# Screening crystals that contain zirconium for a specified formation energy

Out of 14 crystals that contain zirconium, I looked for one with a formation energy of −2.505 eV/atom, within 0.100 eV/atom. Each candidate was calculated in turn using vdW-DF-C09 in SIESTA. The table below lists the mean nearest-neighbour distance of each candidate, taken from earlier calculations.

```
candidate             structure  mean nearest-neighbour distance (Å)
Zr2Ge2SnC                  P3m1                                2.441
PbZrO3         cubic perovskite                                2.250
BaZrAl4Si3Ge                 Pm                                2.584
ZrHfSeO3                   Pmm2                                2.123
ZrHfNbN3                   Imm2                                2.222
ZrHf2Se2S4                 C2/m                                2.562
ZrWN                         Cm                                2.124
Zr5AlSiC3                   R3m                                2.415
BaZrAl4Si2Ge2              P2/m                                2.598
Zr2TeSe2S                    Cm                                2.649
ZrHf2Se5S                  P3m1                                2.650
ZrHf2Te2S4                 C2/m                                2.603
BaSrZrTiO6                 Pmm2                                2.120
SrZrO3                   P4/mbm                                2.194
```

Among crystals that contain zirconium, previous results show that the formation energy is mostly higher where the mean nearest-neighbour distance is larger, so the choice was guided by the mean nearest-neighbour distance.

The search started with SrZrO3, giving a formation energy of −3.629 eV/atom.

The value is below the target, so the next candidate has a larger mean nearest-neighbour distance. This is Zr5AlSiC3 (2.415 Å), which gives −0.891 eV/atom.

The last two results give a linear estimate of about 2.285 Å for the mean nearest-neighbour distance. Among those left, PbZrO3 comes nearest at 2.250 Å, and its result is −2.701 eV/atom.

The closest result obtained was −2.701 eV/atom, for PbZrO3. According to the trend in the results and the guiding rule, a mean nearest-neighbour distance between 2.250 Å and 2.415 Å would be needed, but no candidate left to try had a value in that range, and so the search was brought to an end at this point.